# Finding the strain along [111] under uniaxial stress that gives BP (zinc blende) the wanted mean nearest-neighbour distance

Task: find the strain along [111] under uniaxial stress at which the mean nearest-neighbour distance of BP (zinc blende) reaches 1.9596 Å, within 0.0004 Å. We answer this with PBEsol calculations in GPAW 26.7.0. Pick the setting from this list: -1, -0.5, 0, +0.5 and +1 %. Other values cannot be run.

The first run is at 0 %. It gives 1.9583 Å.

So far the result is too low. We use a known fact here: stretching a crystal usually moves its atoms apart. This points to +0.5 %, which gives 1.9594 Å. This is within the tolerance, so the search ends.